Which pressure puts the lattice parameter a of Rb2AgBiCl6 (P4/mmm) where we want it

To find the pressure that brings the lattice parameter a of Rb2AgBiCl6 (P4/mmm) to 5.366 Å (within 0.020 Å), I ran a series of PBE calculations with SIESTA 5.4.2. The settings available are 0, 2, 4 and 8 GPa. No other values can be run.

I started at 0 GPa, which gives 5.472 Å. At this point the result is too high. The physics helps here: pressure usually shortens the lattice parameters. So 2 GPa is the sensible next step, and it returns 5.369 Å. That is within the tolerance, so the search stops here.